Which of 12 crystals that contain sodium reaches a transverse speed of sound of 1.587 km/s, within 0.070 km/s? PBEsol calculations in GPAW 26.7.0 test one candidate at a time. The table gives the known mean atomic mass for every candidate.

```
candidate   structure  mean atomic mass (u)
Na2BrCl        P4/mmm                    40
NaMgF3           Pnma                    21
Na2Tl          P6/mmm                    83
NaCaO2         P4/mmm                    24
Na2Ag2TeSe       P4mm                    78
BaNa2S2         P-3m1                    49
NaLi2Sb        P6_3mc                    40
Cs2NaInCl6      Fm-3m                    62
Na3Li3Sb2       P-6m2                    42
Na5LiS3          Imm2                    24
NaLiAg2Se2       P4mm                    67
Na4Br3Cl        Pm-3m                    46
```

For crystals that contain sodium, earlier results suggest that the transverse speed of sound is mostly lower where the mean atomic mass is higher, so the choice follows the mean atomic mass.

Na5LiS3 comes first. Its transverse speed of sound is 2.964 km/s. The result is too high. Next comes NaLiAg2Se2, whose mean atomic mass is higher (67 u). It gives 1.629 km/s. With this result the search has found its crystal, after two runs.